The question is which of the 11 point defects in crystals that contain hafnium reaches a change in volume per atom of -1.92 % within 0.07 %. Each candidate gets its own calculation with r2SCAN+D3(BJ) in VASP. Earlier calculations provide the distance to the site's neighbours of every candidate. The table shows them.

```
candidate    crystal structure                      defect  mean distance to neighbours (Å)
HfSeS                     P3m1  Br-doped, cell of 27 atoms                           2.7972
ZrHf3Se8                  P2/m   P-doped, cell of 24 atoms                           2.5248
Hf3Te4S2                  P3m1   I-doped, cell of 36 atoms                           2.9355
HfSnSe3S                  P3m1  Te-doped, cell of 24 atoms                           2.8660
ZrHfTeS3                  P3m1   V-doped, cell of 24 atoms                           2.4490
ZrHfTa2Se8                P2/m                    12.5% As                           2.6067
Hf2SeS3                   P3m1  In-doped, cell of 24 atoms                           2.6135
HfTi4Se5S5                P3m1                    6.67% As                           2.5193
ZrHf2Te2Se4               P3m1   P-doped, cell of 36 atoms                           2.5474
HfSnSe4                  P-3m1  As-doped, cell of 24 atoms                           2.7183
Zr2Hf3Te5S5               P3m1                    16.7% Sc                           2.5524
```

For point defects in crystals that contain hafnium, earlier results link distance to the site's neighbours and change in volume per atom. A larger distance to the site's neighbours usually comes with a larger change in volume per atom. The next candidate is chosen on this basis.

First comes As-doped HfSnSe4, with a change in volume per atom of -0.06 %. The result lies above the target. Next is P-doped ZrHf3Se8, with a smaller distance to the site's neighbours of 2.5248 Å. It gives -1.90 %. This crystal matches the target. The search ends after two runs.